A target density of 5.39 g/cm³, with a tolerance of 0.01 g/cm³, is set for NbVO4 (Cmmm). The required strain along [100] under uniaxial stress is located by calculations with PBEsol in the unnamed plane-wave code. Runs are possible only at the following settings: -4.5, -3, -1.5 and 0 %.

At 0 %, a value of 5.35 g/cm³ is obtained in the first run. Because stretching a crystal usually lowers its density, and the value so far is too low, the search was moved to -3 %. A value of 5.43 g/cm³ was found. A straight line through the last two runs reaches the target at about -1.5 %. The nearest available setting, -1.5 %, gives 5.39 g/cm³. With this, 5.39 g/cm³ is reached within the tolerance, and no further setting is tried.

All runs are reported below in the sequence in which they were performed.

```
strain (%)	density (g/cm³)
0	5.35
-3	5.43
-1.5	5.39
```